Calculations with r2SCAN+D3(BJ), run in GPAW, are used to find the pressure at which ZnS (zinc blende) has a volume per atom of 18.85 Å³ to within 0.06 Å³. Only the following settings can be calculated: 0, 1.5, 3, 4.5 and 6 GPa.

The search starts at 4.5 GPa, which gives 18.24 Å³. So far the value is too low. It is known that pressure lowers the volume per atom. Accordingly, 3 GPa is tried next and gives 18.51 Å³.

The straight line through the two most recent runs meets the target at about 1.1 GPa. At 1.5 GPa, the nearest setting, the result is 18.81 Å³. This is within the tolerance, so the search ends.